The goal is a mean nearest-neighbour distance of 2.2774 Å for ZrN (rock salt), with a tolerance of 0.0010 Å, and the setting we vary is the pressure. Each run is a SevenNet-l3i5 calculation in SevenNet. The set of possible runs is limited to 0, 2.5, 5, 7.5 and 10 GPa.

We start at 2.5 GPa and get 2.2995 Å. The current value is too high. It is known that pressure usually brings the atoms closer together. Following that, the next setting is 5 GPa, with a result of 2.2920 Å.

If we draw a straight line through the last two runs, it reaches the target at about 9.9 GPa. The nearest setting we can use is 10 GPa, and that gives 2.2779 Å. So the result falls within the tolerance, and the search is finished after three runs.